Here I looked for the strain along [100] under uniaxial stress that gives NaLuC4 (Cm) an effective electron mass of 0.84 mₑ, allowing a deviation of 0.01 mₑ. All runs used PBEsol in GPAW. Since the calculations can only be done at -2, -1, 0, +1 and +2 %, the question really comes down to which of these settings gets closest.

I started at +1 %, which gives 0.88 mₑ. That is too high, and one run alone does not tell which way to go, so the second run is at -1 %. It gives 0.80 mₑ.

From the last two runs, a linear estimate gives about 0.0 %. Taking the nearest available setting, 0 %, the result is 0.84 mₑ. That is within the tolerance, so the search stops here.